For 11 films with (110) faces, PBE calculations in GPAW determine the surface energy one crystal at a time until one matches 1.4 J/m² within 0.1 J/m².

The following table lists the mean nearest-neighbour distance for each candidate, taken from earlier calculations.

```
candidate     crystal structure    film  mean nearest-neighbour distance (Å)
TiPtSi(110)        half-Heusler  10.4 Å                                 2.49
ScTaGe4(110)               F222   8.9 Å                                 2.63
NaC(110)               I4_1/acd   9.6 Å                                 1.90
GaCuTe2(110)              I-42d   4.3 Å                                 2.56
GaCo(110)             CsCl type  16.3 Å                                 2.47
Li2AlPd(110)              F-43m  10.8 Å                                 2.57
InSe(110)             rock salt   4.2 Å                                 2.78
TiC(110)            zinc blende   8.4 Å                                 2.00
AlSb(110)           zinc blende  17.6 Å                                 2.68
Ga2Au(110)         antifluorite   8.8 Å                                 2.69
BN(110)             zinc blende  12.8 Å                                 1.54
```

In earlier results, films with (110) faces whose mean nearest-neighbour distance is larger mostly show a surface energy that is lower. The choice of candidates relies on this.

1. We start with AlSb(110), whose surface energy comes out as 0.6 J/m².
2. To raise the value, the next candidate is GaCo(110), with a smaller mean nearest-neighbour distance of 2.47 Å. It gives 1.4 J/m².

That matches the target of 1.4 J/m² within the tolerance, and the search ends after two runs.